The aim was to find, among 9 crystals of space group P6_322 that contain nitrogen, a crystal with a formation energy of −1.4944 eV/atom within 0.0400 eV/atom. Calculations used PBEsol in the unnamed code, one candidate after another.

Earlier calculations give the mean nearest-neighbour distance of every candidate. These values are listed below.

| candidate | mean nearest-neighbour distance (Å) |
|---|---|
| Mo3N | 2.063 |
| Mg3N | 2.170 |
| Zr3CN2 | 2.296 |
| V3N | 1.947 |
| Zr3N | 2.245 |
| Ti3N | 2.053 |
| Zr3C2N | 2.311 |
| Ni3N | 1.857 |
| W3N | 2.081 |

The choice of candidates followed a trend from earlier results for crystals of space group P6_322 that contain nitrogen. In these, the formation energy mostly falls as the mean nearest-neighbour distance rises.

Ni3N was calculated first. It gives −0.0475 eV/atom.

The result exceeds the target. Zr3CN2, with its larger mean nearest-neighbour distance of 2.296 Å, gives −1.5059 eV/atom.

This crystal meets the target of −1.4944 eV/atom, and the search ends.